Crystals that contain tin screened for a given minimum direct gap

Among 10 crystals that contain tin, one with a minimum direct gap of 0.99 eV, within 0.04 eV, was sought. Each candidate was calculated in turn with r2SCAN+D3(BJ) in VASP. The crystal structures had been relaxed with PBE+D3(BJ) beforehand.

The candidates, with their mean atomic mass as already known:

```
candidate  structure  mean atomic mass (u)
SnO2       CdI2 type                    50
MgCdSn2O4         Pm                    55
ZnSnO2          Pmm2                    54
Sn2SeS3       P2_1/m                    69
ZnSnO2          P4mm                    54
ZnCdSn2O4       P4mm                    60
SnS2            I4/m                    61
ZnSnO2        P4/nmm                    54
CdSn3O4         P4mm                    67
SnPbSbP          R3m                   120
```

For crystals that contain tin, a higher mean atomic mass had mostly gone with a smaller minimum direct gap in earlier results, and this was used to decide which candidate to try.

First, Sn2SeS3 was calculated: 1.26 eV.

Being too high, the result pointed to a higher mean atomic mass. SnPbSbP (120 u) was calculated next and gave 0.99 eV.

This one fell within the tolerance and was taken as the result of the search for 0.99 eV.